Among 8 crystals that contain scandium, the one with a density of states near the Fermi level of 0.25 states/eV per atom, within 0.01 states/eV per atom, is sought. The density of states near the Fermi level is calculated for one candidate at a time, with LDA in GPAW. Relaxation of the structures was done beforehand, with r2SCAN. For each candidate, the mean atomic mass is known in advance. The values are as follows.

```json
[
  {"candidate": "ScTaZnAs", "structure": "Pmmn", "mean atomic mass (u)": 91.55},
  {"candidate": "ScP2S4Br", "structure": "P4/mmm", "mean atomic mass (u)": 39.38},
  {"candidate": "ScAuSn", "structure": "P6_3/mmc", "mean atomic mass (u)": 120.21},
  {"candidate": "ScPdSi", "structure": "P-62m", "mean atomic mass (u)": 59.82},
  {"candidate": "ScPt2Sn", "structure": "Heusler", "mean atomic mass (u)": 138.46},
  {"candidate": "ScWO4", "structure": "Cmmm", "mean atomic mass (u)": 48.80},
  {"candidate": "ScAs", "structure": "rock salt", "mean atomic mass (u)": 59.94},
  {"candidate": "ScH2", "structure": "fluorite", "mean atomic mass (u)": 15.66}
]
```

For crystals that contain scandium, earlier results indicate that mean atomic mass and density of states near the Fermi level mostly rise together. The candidates are chosen with this in mind.

The first candidate is ScTaZnAs. Its density of states near the Fermi level comes out as 0.47 states/eV per atom. Too high a value is found. Next comes ScP2S4Br, whose mean atomic mass is lower, at 39.38 u. The result is 0.29 states/eV per atom. From a straight line through the last two results, about 27.79 u is expected for the mean atomic mass. ScH2 is nearest among those left, with 15.66 u. It gives 0.25 states/eV per atom. This crystal is accordingly the one looked for, and no further crystals are examined.